## Choosing the number of layers that gives Ga2TeSe (R3m) a target band gap

The band gap of Ga2TeSe (R3m) is to be brought to 0.586 eV, within 0.050 eV, by choosing the number of layers. Calculations use PBE+D3 in VASP 6.6.1. All crystal structures had previously been relaxed using PBE+D3(BJ). Only the settings 1, 2, 3 and 4 layers are available for calculation.

Starting at 1 layer, the result is 1.240 eV.

A value that is too high at the end of the range leaves only one direction open. This was the case for the first run. The next run used 2 layers. The calculation gave 0.909 eV.

The target has not yet been reached in this direction. The next run is at 4 layers and gives 0.325 eV.

Between 2 layers and 4 layers the value crosses the target. At 3 layers, within that range, the result is 0.581 eV.

This run at 3 layers gives 0.581 eV, which meets the target of 0.586 eV. The search took four runs.